Here we search 13 crystals that contain silver for a shear modulus of 28.5 GPa within 2.0 GPa. We run PBEsol calculations in SIESTA 5.4.2, one candidate after the other. The table below lists the formation energy of each candidate, taken from earlier calculations.

| candidate | structure | formation energy (eV/atom) |
|---|---|---|
| Li2AgCl3 | Immm | -1.456 |
| Li3Ag | Fm-3m | -0.122 |
| ScAgS2 | P3m1 | -1.369 |
| Cu2AgRh | P2/m | 0.187 |
| AlNiCuAg | F-43m | -0.141 |
| Ag2I3 | R-3c | -0.376 |
| TiAlAg | P3m1 | -0.077 |
| Ag2WO4 | spinel | -1.344 |
| RbAg3IBrCl2 | P4/mmm | -0.706 |
| YAg3B | Pm-3m | 0.056 |
| NiAg5Sn2 | Pmm2 | 0.018 |
| AgMo3 | Cu3Au type | 0.393 |
| AgAu3 | Cu3Au type | -0.049 |

The search is guided by a trend seen in earlier results for crystals that contain silver, where a higher formation energy mostly goes with a higher shear modulus.

1. For Li2AgCl3, our first candidate, the calculation gives 17.0 GPa.
2. Since we are below the target, we move to a higher formation energy. The candidate is Ag2WO4 (-1.344 eV/atom), and it gives 13.5 GPa.
3. With Ag2WO4, the result moved away from the target although the formation energy pointed the other way. We take this into account and go on. We fell short, so next comes Ag2I3, whose formation energy of -0.376 eV/atom is higher. Its result is 4.2 GPa.
4. This is a reminder that formation energy is only a guide. The result for Ag2I3 went the wrong way, and the search goes on. We fell short, so next comes Cu2AgRh, whose formation energy of 0.187 eV/atom is higher. Its result is 61.5 GPa.
5. A linear estimate from the last two results points to a formation energy near -0.137 eV/atom. The closest remaining candidate is AlNiCuAg (-0.141 eV/atom), which gives 28.6 GPa.

This result agrees with 28.5 GPa within the tolerance, and the search ends with this crystal after five runs.